Exercise: at which biaxial strain in the (100) plane does the density of Sr2SnO4 (I4/mmm) reach 5.912 g/cm³, within 0.020 g/cm³? Calculations with PBEsol in VASP answer this. We may compute the crystal at -2, -1, 0, +1 and +2 % and at no other setting.

A first run at 0 % yields 5.734 g/cm³.
With the value too low and given that stretching a crystal usually lowers its density, the search moves to −2 %. Result: 5.901 g/cm³.
This is within the tolerance, and the search stops here, after two runs.